At which biaxial strain in the (0001) plane does the band gap of MgMoN2 (P6_3/mmc) come to 1.1 eV, within 0.1 eV? Calculations with r2SCAN in Quantum ESPRESSO answer this. The structures used here come from an earlier relaxation with PBEsol. The available settings are limited to -1.5, 0, +1.5 and +3 %, and no runs are possible between or beyond them.

A first run at 0 % gives 0.8 eV. Since the result is too low and the direction is not known from a single run, we try +1.5 %. This gives 0.6 eV. From the last two runs, a linear estimate places the target near −2.2 %. The run at −1.5 %, the nearest available setting, gives 1.2 eV. This meets the tolerance, and no further runs are needed.